## Which of the films that contain oxygen has the wanted electron affinity

We look for a crystal among 8 films that contain oxygen with an electron affinity of 3.682 eV. A result within 0.100 eV counts. Each candidate is calculated on its own with WC in SIESTA. The structures used here come from an earlier relaxation with PBE. For each candidate, the band gap is already known from earlier calculations. The table shows these values.

<table>
<tr><th>candidate</th><th>crystal structure</th><th>film</th><th>band gap (eV)</th></tr>
<tr><td>AlInCu2O4(010)</td><td>C2/m</td><td>4.6 Å</td><td>0.4</td></tr>
<tr><td>AlGaO3(0001)</td><td>R-3</td><td>4.5 Å</td><td>2.8</td></tr>
<tr><td>ZrO2(100)</td><td>P4_2/nmc</td><td>9.1 Å</td><td>2.8</td></tr>
<tr><td>Ba2ZnMoO6(110)</td><td>Fm-3m</td><td>8.7 Å</td><td>1.6</td></tr>
<tr><td>HfO2(100)</td><td>P4_2/nmc</td><td>10.8 Å</td><td>3.7</td></tr>
<tr><td>ZrGeO4(010)</td><td>P2_1/m</td><td>7.4 Å</td><td>3.2</td></tr>
<tr><td>ZnSnO3(0001)</td><td>R-3</td><td>19.1 Å</td><td>1.5</td></tr>
<tr><td>KCaCO3F(11-20)</td><td>P-6m2</td><td>10.3 Å</td><td>4.4</td></tr>
</table>

I used a trend from earlier results for films that contain oxygen. In these, a larger band gap mostly comes with a smaller electron affinity. First we calculate AlGaO3(0001). It gives 3.186 eV. The value is too low, so the next crystal needs a smaller band gap. We try Ba2ZnMoO6(110) (1.6 eV) and get 3.742 eV. That matches the target of 3.682 eV within the tolerance. The search ends with this crystal.